The question here is at which pressure the linear thermal expansion coefficient at 300 K of Au (fcc) reaches 12.8 ×10⁻⁶/K, within 0.2 ×10⁻⁶/K. We answer it with PBEsol calculations in Quantum ESPRESSO. Only the settings 0, 1.5, 3, 4.5 and 6 GPa can be computed, and the search is restricted to these values.

A first run at 0 GPa yields 14.5 ×10⁻⁶/K.

Because the first run already sat at the end of the range and came out too high, every remaining setting lies on one side of it. We therefore continued with 1.5 GPa and obtained 13.6 ×10⁻⁶/K.

Drawing a straight line through the last two results, we expect the target at about 2.8 GPa. The nearest setting we can use is 3 GPa, and it gives 12.7 ×10⁻⁶/K.

This meets the target of 12.8 ×10⁻⁶/K within the tolerance, so no further runs are needed.